## A target band gap among crystals that contain calcium

Here's a search through 13 crystals that contain calcium for a band gap of 0.55 eV (tolerance 0.10 eV). Each band gap is an SCAN calculation in VASP, done one candidate at a time. For the geometries, I used structures that had already been relaxed with r2SCAN, a different method.

These are the candidates, along with their mean atomic mass, which is already known:

```
candidate	structure	mean atomic mass (u)
CaZnO2	I4_1/amd	34.4
CaCd2C3N6	C2/m	32.1
Ca2MgWO6	P2_1/c	38.4
CaTe4S	Cmcm	97.1
CaO2	I4/mmm	24.0
Ca3Mn2O8	R-3m	27.5
CaCo2As2	I4/mmm	61.6
Ca2Ge	Pnma	50.9
Ca3In	Fm-3m	58.8
Ca3Hf3Ge2C2	P-4m2	82.5
BaCaRu2O6	I-42m	47.6
Ca2HfO4	Pbam	46.1
CaZnIN	R3m	61.6
```

What helps here is that, in earlier results for crystals that contain calcium, a higher mean atomic mass has mostly come with a smaller band gap. So the mean atomic mass can guide which one to check.

I started with Ca2HfO4, which gives 4.30 eV. That's above the target. Next is CaTe4S, whose mean atomic mass is higher at 97.1 u, and it gives 0.00 eV. A straight-line fit to the last two points suggests a mean atomic mass of about 90.6 u. That makes Ca3Hf3Ge2C2 (82.5 u) the best remaining pick, and it comes out at 0.00 eV. That's below the target. Next is CaCo2As2, whose mean atomic mass is lower at 61.6 u, and it gives 0.00 eV. Too low means going to a lower mean atomic mass. For Ca2Ge (mean atomic mass 50.9 u) the result is 0.53 eV. This one meets the target of 0.55 eV, so the search ends here after five runs.